Which of the 11 crystals of three elements reaches an effective hole mass of 0.9 mₑ, within 0.1 mₑ? We answer this by calculating candidates one at a time with r2SCAN in VASP. Before these calculations, the structures had already been relaxed with LDA. Below are the values of band gap for all candidates, as obtained in earlier calculations.

```json
[
  {"candidate": "Si2N2O", "structure": "Cmc2_1", "band gap (eV)": 5.69},
  {"candidate": "Li2SO", "structure": "P6_3mc", "band gap (eV)": 0.31},
  {"candidate": "ScAlO3", "structure": "R3c", "band gap (eV)": 5.42},
  {"candidate": "In3As2P", "structure": "Imm2", "band gap (eV)": 0.63},
  {"candidate": "ZrGeO4", "structure": "Pmmn", "band gap (eV)": 1.88},
  {"candidate": "SiSe2O6", "structure": "P2_1/c", "band gap (eV)": 4.71},
  {"candidate": "BaSnS2", "structure": "P2_1/c", "band gap (eV)": 2.00},
  {"candidate": "HfGe5N8", "structure": "I-4", "band gap (eV)": 2.16},
  {"candidate": "BiSeCl", "structure": "Pnma", "band gap (eV)": 1.94},
  {"candidate": "MgSiO3", "structure": "C2/m", "band gap (eV)": 5.55},
  {"candidate": "SrSnS2", "structure": "P2_1/c", "band gap (eV)": 1.31}
]
```

A useful guide comes from earlier results for crystals of three elements: where the band gap is larger, the effective hole mass is mostly larger as well.

We started with SrSnS2, which gives 0.2 mₑ. That is too low, so the next candidate should have a larger band gap. We chose HfGe5N8, whose band gap is 2.16 eV, and it gives 1.1 mₑ. Since the value is too high, we picked BiSeCl, which has a smaller band gap of 1.94 eV. The result is 0.9 mₑ. With this value inside the tolerance, the search is complete and this crystal is the answer.